To identify which of 10 crystals that contain nitrogen has a minimum direct gap of 10.726 eV within 0.200 eV, we compute the minimum direct gap of individual candidates sequentially with PBE0 in VASP 6.6.1. Structural relaxation preceded the present calculations and was carried out with LDA. The following table gives the known mean atomic mass for all candidates.

| candidate | mean atomic mass (u) |
|---|---|
| AlGa2In3N6 (P31m) | 49.58 |
| BN (wurtzite) | 12.41 |
| GaN (wurtzite) | 41.87 |
| Ge5SnN8 (R-3m) | 42.42 |
| HfGe5N8 (R-3m) | 46.69 |
| InAlN2 (P3m1) | 42.45 |
| Sc2AlIn3N6 (P31m) | 45.45 |
| ScN (P6_3/mmc) | 29.48 |
| ScInN2 (P3m1) | 46.95 |
| AlN (wurtzite) | 20.49 |

The choice of the next candidate is informed by earlier results for crystals that contain nitrogen, in which the minimum direct gap tends to be smaller where the mean atomic mass is higher.

1. We begin with GaN, for which the minimum direct gap comes out as 4.132 eV.
2. With the result too low, AlN is selected for its lower mean atomic mass (20.49 u). Its calculated value is 6.463 eV.
3. The result being too low, the search proceeds to BN, whose mean atomic mass of 12.41 u is lower. It returns 10.818 eV.

After three runs, BN is found to meet the target, with 10.818 eV.